The task: find one of 16 crystals of two elements whose mean nearest-neighbour distance is 2.09 Å, within 0.05 Å. We calculate candidates one by one with r2SCAN in VASP 6.6.1. We already know the mean atomic mass for each candidate:

```
candidate,mean atomic mass (u)
V2N (CdI2 type),38.6
La3Mg (Cu3Au type),110.3
NbW (R-3m),138.4
RuO2 (P4_2/mnm),44.4
SiC5 (P3m1),14.7
GeC (R3m),42.3
ZrHf (WC type),134.9
TiO (rock salt),31.9
PtRu (P4/mmm),148.1
SiSn (Cm),73.4
PtMo3 (Cu3Au type),120.7
VS (WC type),41.5
Cu5Pt (P2/m),85.5
Zn13Fe (C2/m),64.7
PtPb4 (Ccce),204.8
HfO2 (Pa-3),70.2
```

The choice follows a trend from earlier results for crystals of two elements: a higher mean atomic mass mostly comes with a larger mean nearest-neighbour distance.

Candidate one is Zn13Fe. The calculation gives 2.54 Å.

Too high. SiC5 has a lower mean atomic mass, 14.7 u. Its result is 1.59 Å.

The linear estimate gives a mean atomic mass of about 41.0 u. Of the crystals left, VS lies nearest, at 41.5 u. We get 2.38 Å.

A straight line through the two latest results points to a mean atomic mass near 31.7 u. The remaining candidate closest to this is TiO (31.9 u). The calculation yields 2.13 Å.

This crystal meets the target. No further calculation is needed.